Calculations with PBEsol in GPAW 26.7.0 are used to find which of 14 point defects in crystals that contain niobium reaches a substitution energy of 2.87 eV, within 0.10 eV. We go through the candidates one by one.

Earlier calculations give the change in volume per atom of each candidate. The table below lists these values.

| candidate | crystal structure | defect | change in volume (%) |
|---|---|---|---|
| Nb3Pt | Pm-3n | Ta-doped, cell of 32 atoms | 0.024 |
| Nb6BiSb | Pm-3 | Sn-doped, cell of 32 atoms | 0.190 |
| NbCo3 | Cu3Au type | Zr-doped, cell of 32 atoms | 0.769 |
| NbAl12 | Im-3 | Ga-doped, cell of 26 atoms | −0.063 |
| NbWSiC | Pmm2 | As-doped, cell of 32 atoms | 0.224 |
| TaNbC2 | P-6m2 | W-doped, cell of 32 atoms | −0.547 |
| TaNb3As2P2 | Cm | Ti-doped, cell of 24 atoms | −0.316 |
| NbAlRu2 | Heusler | Pb-doped, cell of 32 atoms | 1.603 |
| NbGeSb | P4/nmm | As-doped, cell of 24 atoms | −1.252 |
| Nb2SnC | P6_3/mmc | Pb-doped, cell of 32 atoms | 0.508 |
| NbMoB4 | Pmmm | Cl-doped, cell of 24 atoms | 6.741 |
| NbCoSn | I-4m2 | Pt-doped, −1.5% biaxial strain in the (001) plane, cell of 24 atoms | 1.420 |
| TiNb3Al2C2 | P3m1 | Ge-doped, cell of 32 atoms | −0.426 |
| HfNbAlC | P-3m1 | Zr-doped, cell of 32 atoms | 0.228 |

For point defects in crystals that contain niobium, earlier results suggest a pattern. Where the change in volume per atom is larger, the substitution energy is mostly higher as well. We let this guide the search.

The first candidate is Ti-doped TaNb3As2P2, which gives −0.05 eV. The value is below the target. We therefore choose Pb-doped NbAlRu2, which has a larger change in volume per atom of 1.603 %, and obtain 2.86 eV. We are now within the tolerance, so this is the crystal the search was meant to find.